Here is how I looked for the strain along [1-100] under uniaxial stress that brings the volume per atom of WMoTe4 (P-6m2) to 26.70 Å³, within 0.02 Å³. All runs used rVV10 in VASP. Runs are possible at -1.6, -0.8, 0, +0.8 and +1.6 % and at no setting in between.

I started at +0.8 %, which gave 26.89 Å³. With the current value too high, and given that stretching a crystal usually gives it more volume, the sensible next step was −0.8 %. It produced 26.65 Å³. The results at −0.8 % and +0.8 % bracket the target, so 0 % came next. That gave 26.76 Å³. Neither of the adjacent settings −0.8 % and 0 % gets within the tolerance, although 26.70 Å³ lies between what they give. The best of them is −0.8 %, with 26.65 Å³. By linear interpolation the target would be reached at about −0.44 %, which is not one of the available settings.